This search examines 9 crystals of the NiAs type for a lattice parameter c of 6.476 Å, with a tolerance of 0.060 Å. Each candidate is calculated individually with RPBE, using SIESTA 5.4.2. The following table gives the known mean atomic mass for every candidate.

| candidate | mean atomic mass (u) |
|---|---|
| LiAu | 101.95 |
| GaAs | 72.32 |
| SiC | 20.05 |
| NbP | 61.94 |
| ZrC | 51.62 |
| NiSi | 43.39 |
| NbN | 53.46 |
| VN | 32.47 |
| HfN | 96.25 |

Among crystals of the NiAs type, a higher mean atomic mass has in earlier results mostly gone with a larger lattice parameter c, and the selection is guided accordingly. The search begins with VN, which gives 5.331 Å. As the result falls short of the target, the next candidate should have a higher mean atomic mass. GaAs, at 72.32 u, is chosen and yields 6.444 Å. It is thus the crystal that was sought, and the search ends here.